The task was to determine the biaxial strain in the (0001) plane that brings the minimum direct gap of GaIn3Se2S2 (P3m1) to 0.850 eV within 0.040 eV. I used PBE+D3(BJ) in GPAW for this. Only the settings -3, -2, -1 and 0 % can be run, and no values in between.

The calculation at 0 %, the first of the series, gave 0.595 eV. -1 % was tried next, because the first run, made at the end of the range of settings, gave a value that was too low and left candidates on one side only. It gave 0.777 eV. That moved in the right direction but fell short, so the next run was further on, at -2 %, giving 0.958 eV. I was not able to find a setting that reaches the target. The results for -2 % and -1 %, which are adjacent among the available settings, bracket 0.850 eV without either being within the tolerance. The closest result is that of -1 %, 0.777 eV. On a straight line between the two, the target would be reached at about -1.4 %.